The aim was to find the biaxial strain in the (001) plane at which the in-plane stress of ScHf2Nb (Pmm2) reached -1.982 GPa, within 0.300 GPa. Each run was a PBE calculation in VASP 6.6.1. Runs were possible only at -1.5, -0.75, +0.75 and +1.5 %.

The first run, at -0.75 %, gave -1.281 GPa.

At this point the result was too high. It is known that more stretching needs more tensile stress, so the search moved to -1.5 %. This gave -2.636 GPa.

No setting met the target. The target of -1.982 GPa lay between the results for the neighbouring settings -1.5 % and -0.75 %, but neither result was within the tolerance. The closest was -1.5 %, with -2.636 GPa. A straight line between the two results reaches the target at about -1.14 %.